This section shows how to search a set of 8 crystals with the rock-salt structure for a Fermi velocity of 4.7 ×10⁵ m/s, within 0.2 ×10⁵ m/s. The Fermi velocity of each candidate is calculated in turn with WC in Quantum ESPRESSO. We already know the mean atomic mass of all candidates. It is listed below.

| candidate | mean atomic mass (u) |
|---|---|
| VC | 31.5 |
| InAs | 94.9 |
| GaP | 50.3 |
| YTe | 108.3 |
| GaAs | 72.3 |
| GaSb | 95.7 |
| AlSb | 74.4 |
| VN | 32.5 |

Within crystals with the rock-salt structure, earlier results show that the Fermi velocity is mostly higher when the mean atomic mass is higher. This observation guides the choice that follows.

Our starting candidate is GaP, whose Fermi velocity is found to be 8.4 ×10⁵ m/s. The result lies above the target. We therefore turn to VC, which has a lower mean atomic mass of 31.5 u, and obtain 4.8 ×10⁵ m/s. This crystal meets the target within the tolerance, which concludes the search.